**The pressure at which WSnSe2S2 (P2/m) reaches a target mean nearest-neighbour distance**

To find the pressure for which the mean nearest-neighbour distance of WSnSe2S2 (P2/m) is 2.498 Å (within 0.001 Å), I ran a series of rev-vdW-DF2 calculations in VASP. Only 0, 1, 2 and 4 GPa can be used as settings.

A first run at 4 GPa results in 2.489 Å. I found the value to be too low. As pressure usually brings the atoms closer together, the next setting to try was 1 GPa, and it gave 2.504 Å.

A linear estimate from the last two points gives about 2.2 GPa, so I chose the nearest available setting, 2 GPa. This yields 2.499 Å. The run at 2 GPa gives 2.499 Å, which meets the target of 2.498 Å.